## Finding the pressure that gives AlAu2 (I4/mmm) a chosen minimum optical phonon frequency

The question now is at which pressure the minimum optical phonon frequency of AlAu2 (I4/mmm) reaches 91.6 cm⁻¹, to within 1.0 cm⁻¹. I answer it with PBEsol calculations in the unnamed code. For this question I work with the settings 0, 4, 8, 12 and 16 GPa only, because those are the ones at which a run can be done.

At 8 GPa I obtain 105.2 cm⁻¹.

That is too high, and a single run does not tell me which way to go, so I try 0 GPa next. This gives 92.0 cm⁻¹.

This is near enough to 91.6 cm⁻¹, and the search is finished.